# How the biaxial strain in the (001) plane is chosen to give SiO2 (rutile) a wanted volume per atom

Here it is shown how the biaxial strain in the (001) plane can be found at which the volume per atom of SiO2 (rutile) equals 7.953 Å³ to within 0.010 Å³. Each run is a calculation with PET-OMAD-S+D3(BJ) in UPET. For this question, the settings at which runs can be carried out are 0, +0.8, +1.6 and +2.4 %, and no others.

A value of 7.760 Å³ is found in the first run, which is made at 0 %. The result obtained so far is too low. This can be corrected by using the fact that stretching a crystal usually gives it more volume. On that basis +0.8 % is chosen, giving 7.853 Å³.

The next setting is found with a straight line through the last two runs, which meets the target at about +1.66 %. At +1.6 %, the nearest setting available, a value of 7.947 Å³ is obtained. The result is close enough to the target, 7.953 Å³, and no further runs are needed. In total, three runs were made.